Goal: which of 8 crystals that contain indium has a shear modulus of 32 GPa, within 1 GPa? Shear modulus calculated one candidate at a time, with GFN1-xTB in tblite.

Volume per atom of the candidates, from earlier calculations:

| candidate | structure | volume per atom (Å³) |
|---|---|---|
| Al2Ga5InSb2P6 | Fmm2 | 23.7 |
| InP | NiAs type | 20.6 |
| In3AsP2 | Pmn2_1 | 27.0 |
| AlGa4InAs3P3 | P1 | 23.1 |
| In5As3P2 | Cm | 27.4 |
| In5BP6 | Cm | 23.5 |
| Ga4InAs2P3 | P1 | 23.3 |
| Al2GaIn4P7 | R3m | 24.3 |

We pick using a trend seen before in crystals that contain indium. Those with a larger volume per atom mostly have a lower shear modulus. The trend is not assumed beyond crystals that contain indium.

Started with Ga4InAs2P3. Got 34 GPa.

Too high. Next comes Al2Ga5InSb2P6, whose volume per atom is larger at 23.7 Å³. Its result is 31 GPa.

So this crystal meets the target of 32 GPa. Search finished after two runs.